Among 10 crystals that contain tantalum, which one has a density of states near the Fermi level equal to 0.51 states/eV per atom, to within 0.03 states/eV per atom? We answer this by calculating the density of states near the Fermi level of candidates in turn, using PBEsol in Quantum ESPRESSO 7.5. For each candidate the volume per atom has been calculated before, and the values are listed in the table.

```
candidate   structure  volume per atom (Å³)
TaAlRu2       Heusler                 14.33
TaAl2W5         P-4m2                 15.46
Hf2TaC3          Immm                 11.75
TaPd3      Cu3Au type                 15.04
Rb2TaBr6        Fm-3m                 31.64
Ta3V2C5          Immm                 10.18
TaNbMoP3           R3                 15.04
TaGa3      Cu3Au type                 15.67
ZrTaC2         P4/mmm                 11.72
Ta2PtW         P4/mmm                 16.39
```

Previous results for crystals that contain tantalum suggest that a larger volume per atom generally accompanies a higher density of states near the Fermi level. The choice of candidate is guided by this.

We begin with TaAl2W5, and its density of states near the Fermi level is found to be 0.30 states/eV per atom. Too low, so a larger volume per atom is wanted. We take Ta2PtW (16.39 Å³), which yields 0.79 states/eV per atom. That is too high, so we turn to a crystal with a smaller volume per atom: TaGa3, whose volume per atom is 15.67 Å³. It gives 0.64 states/eV per atom. After three runs, the position is as follows. The search rule and the values already obtained place the wanted volume per atom between 15.46 Å³ and 15.67 Å³, yet no remaining candidate lies within those limits. The nearest we came was TaGa3, with 0.64 states/eV per atom.